### Which of the crystals that contain indium has the desired elastic constant C13?

Among 13 crystals that contain indium, the search is for a crystal with an elastic constant C13 of 23.81 GPa, allowing 3.00 GPa. Each candidate's elastic constant C13 is computed in turn with PET-OMat-S+D3(BJ) in UPET.

The table below lists the candidates together with their volume per atom, as obtained in earlier calculations.

| candidate | structure | volume per atom (Å³) |
|---|---|---|
| Al3In2AsP4 | R3m | 22.749 |
| AlInCu2O4 | R-3m | 11.863 |
| Ga2InSb3 | P6_3mc | 30.896 |
| YInN2 | R-3m | 13.542 |
| YScIn2N4 | R3m | 12.744 |
| Al2GaInN4 | P4/mmm | 9.868 |
| InTe | P-6m2 | 35.209 |
| In2BAs2P | I-4m2 | 22.022 |
| Sc2AlIn2N5 | R3m | 11.220 |
| InP | wurtzite | 25.561 |
| Ga5InSb3As3 | P3m1 | 26.825 |
| AlGaIn2P4 | P-4m2 | 22.734 |
| Ga3In2P5 | R3m | 22.301 |

Among crystals that contain indium, previous calculations indicate that a larger volume per atom usually goes with a lower elastic constant C13. This trend informs which candidate to examine next. The search starts with InP, which gives 32.87 GPa. The result exceeds the target, and the search turns to a larger volume per atom. The choice is Ga5InSb3As3, at 26.825 Å³, which yields 24.73 GPa. That matches the target of 23.81 GPa, so this crystal is the one being looked for.